This search looked among 14 films that contain silicon for one with an ionisation energy of 5.90 eV, within 0.20 eV. Candidates were calculated one after another using PBE0@PBE in GPAW 26.7.0. The structures used here had first been relaxed with PBEsol. The table below lists the band gap of the candidates, taken from earlier calculations.

| candidate | crystal structure | film | band gap (eV) |
|---|---|---|---|
| SiGeO4(010) | P2_1/c | 8.7 Å | 5.55 |
| MgSiN2(110) | I-42d | 9.8 Å | 4.67 |
| Si3Ge(001) | P2/m | 20.1 Å, H-capped | 1.83 |
| Si2Ge2PN3O2(100) | – | 10 Å, P at the surface | 3.73 |
| SnSiO4(010) | Cmmm | 6.4 Å | 4.09 |
| Si2Ge3Sn(100) | I-4m2 | 8.1 Å, H-capped | 2.16 |
| Si5Ge(010) | Imm2 | 11.6 Å, H-capped | 2.19 |
| SiO2(0001) | P3_121 | 5.5 Å | 6.17 |
| Si3H(111) | – | 9 Å, H-capped, H at the surface | 2.35 |
| SiC(10-10) | wurtzite | 10.7 Å, H-capped | 4.36 |
| Ca4SiGe(101) | P4/mmm | 8.2 Å | 1.92 |
| ZrSiC2(11-20) | P6_3mc | 8.2 Å | 2.33 |
| HfSiO4(010) | Cmmm | 6.5 Å | 4.67 |
| Y2Si3N4O3(100) | P-42_1m | 11.4 Å | 3.62 |

Earlier results for films that contain silicon showed that those with a larger band gap mostly had a higher ionisation energy. This guided the choice of candidates.

The search began with HfSiO4(010), whose ionisation energy came out as 9.04 eV. This was too high, so a crystal with a smaller band gap came next: Si3H(111), with a band gap of 2.35 eV. It gave 5.50 eV. Being too low, this pointed to a crystal with a larger band gap. The choice was Y2Si3N4O3(100), with 3.62 eV, and it gave 5.77 eV. This was the crystal that had been looked for, and the search ended after three runs.